This search concerns Au2Pb (cubic Laves). We want the biaxial strain in the (001) plane at which its volume per atom is 20.871 Å³, within 0.009 Å³. All runs use PET-OMAD-S in UPET 0.3.1. Only the settings -1.6, -0.8, 0, +0.8 and +1.6 % can be used for the runs.

We start at -1.6 %. The result is 20.819 Å³. So far the result is too low. We use a known fact here: stretching a crystal usually gives it more volume. This points to -0.8 %, which gives 20.875 Å³. This is close enough to 20.871 Å³. We stop after two runs. By interpolation between the runs, the value 20.871 Å³ lies at about -0.857 %.